## Determination of the pressure at which ZrC (rock salt) attains a prescribed change in volume per atom

At which pressure does the change in volume per atom of ZrC (rock salt) come to -3.17 %, within 0.20 %? Calculations with SCAN, carried out in GPAW 26.7.0, are used to answer this. Calculations can be carried out only at the following settings: 4, 8, 12 and 16 GPa.

The first run, at 4 GPa, gives -1.65 %. The first run, at the extreme setting, gave a value that was too high, which leaves only one direction open. The run at 12 GPa comes next and yields -4.60 %.

A linear estimate from the last two results places the target at about 8.1 GPa. The closest setting available, 8 GPa, gives -3.18 %. The result agrees with the target of -3.17 % within the tolerance, so the search is complete after three runs.